**Which of the crystals of space group Amm2 reaches the wanted formation energy**

This section describes a search among 10 crystals of space group Amm2 for a formation energy of −2.7085 eV/atom, within a tolerance of 0.1000 eV/atom. Each candidate was calculated in turn with PBEsol as implemented in CP2K. The following table lists the mean nearest-neighbour distance of each candidate, taken from earlier calculations.

```
candidate     mean nearest-neighbour distance (Å)
Sr2TiSnO6                                  2.0903
Zr3Ru2MoSi3                                2.5688
Na2Ta2P3Cl3                                2.5762
Hf3SnO8                                    2.0407
Ba2Sr2RuMoO8                               2.1690
SrZrO3                                     2.1751
HfGeO3                                     1.9668
PtIr3Si2Ge2                                2.5060
TiNbSi4                                    2.5114
K2TaNbO6                                   2.1124
```

The choice is guided by earlier results for crystals of space group Amm2: those with a larger mean nearest-neighbour distance mostly also have a higher formation energy. The first candidate is TiNbSi4, whose formation energy comes out as −0.5597 eV/atom. This is above the target, so we turned to Sr2TiSnO6, whose mean nearest-neighbour distance of 2.0903 Å is smaller. Its result is −2.6910 eV/atom. With this result, the crystal is identified after two runs.